For BeO (wurtzite), we seek the pressure at which the shear modulus equals 159.07 GPa within 0.40 GPa, using PBEsol calculations in Quantum ESPRESSO 7.5. For reference, the available settings are 0, 3, 6 and 12 GPa, and no others.

The search starts at 0 GPa, with a result of 154.17 GPa. Since the first run already used the outermost setting and fell short, only one side of the range is left to try. With 6 GPa, the value comes out at 158.80 GPa. This falls within the tolerance, so the search is complete.